Finding the biaxial strain in the (001) plane at which MgH2 (Pbcn) reaches the wanted in-plane stress

The task is to find the biaxial strain in the (001) plane giving MgH2 (Pbcn) an in-plane stress of -1.05 GPa, to within 0.20 GPa. Runs are done with vdW-DF-cx in SIESTA. Calculations can be run at -2, -1, +1 and +2 % and at no other settings.

At +1 %, the first run gives 0.92 GPa.

So far the result is too high, and more stretching needs more tensile stress. The search therefore moves to -2 %, giving -2.09 GPa.

By a straight line through the last two points, the target lies near -1.0 %. At -1 %, the closest available, the result is -1.00 GPa.

This is within tolerance of the target, so the search ends.